# Finding the pressure that gives ScInO3 (C2/m) a chosen density

Here we search for the pressure that brings the density of ScInO3 (C2/m) to 5.324 g/cm³, to within 0.020 g/cm³. Each trial is a calculation with SevenNet-0 in SevenNet. Only 0, 2.5, 5 and 10 GPa are available as settings for the runs, and any answer must be chosen from among them.

At 10 GPa, the starting point of the search, the result is 5.649 g/cm³.

With a value that is too high, we can use what physics tells us to pick the next setting. In this case pressure raises the density, which points toward 5 GPa, and that setting gives 5.473 g/cm³.

Using a straight line through the last two points, we estimate that the target lies at about 0.8 GPa. The run at 0 GPa, the nearest available setting, yields 5.282 g/cm³.

With the target enclosed by the results at 0 GPa and 5 GPa, we calculate at 2.5 GPa in between and obtain 5.379 g/cm³.

The target 5.324 g/cm³ lies between the results for 0 GPa and 2.5 GPa, which are neighbouring settings, yet neither result falls within the tolerance. The closer of the two is 0 GPa, with 5.282 g/cm³. A straight line between the two results would reach the target at about 1.1 GPa.